Searching among crystals that contain molybdenum for a chosen Fermi velocity

Which of 9 crystals that contain molybdenum has a Fermi velocity of 7.6 ×10⁵ m/s, within 0.1 ×10⁵ m/s? To answer this, the Fermi velocity of one candidate after another is calculated with LAK in VASP. The following table lists the candidates together with their known mean atomic mass.

| candidate | mean atomic mass (u) |
|---|---|
| NbWMo2 (F-43m) | 117 |
| TiCuMo (half-Heusler) | 69 |
| MoB2 (P6/mmm) | 39 |
| TiMo3 (Immm) | 84 |
| MoB (Cmcm) | 53 |
| NbWMo2 (Heusler) | 117 |
| Ti2RuMo (Heusler) | 73 |
| VMo (Cmmm) | 73 |
| NbMo3 (Immm) | 95 |

The search is guided by a trend seen in earlier results for crystals that contain molybdenum, where a higher mean atomic mass mostly comes with a higher Fermi velocity.

Starting with VMo, we obtain 4.8 ×10⁵ m/s. The result lies below the target, so the next choice is NbWMo2 (F-43m), with a higher mean atomic mass of 117 u. This gives 7.5 ×10⁵ m/s. With a result of 7.5 ×10⁵ m/s, NbWMo2 (F-43m) meets the target of 7.6 ×10⁵ m/s. The search took two runs.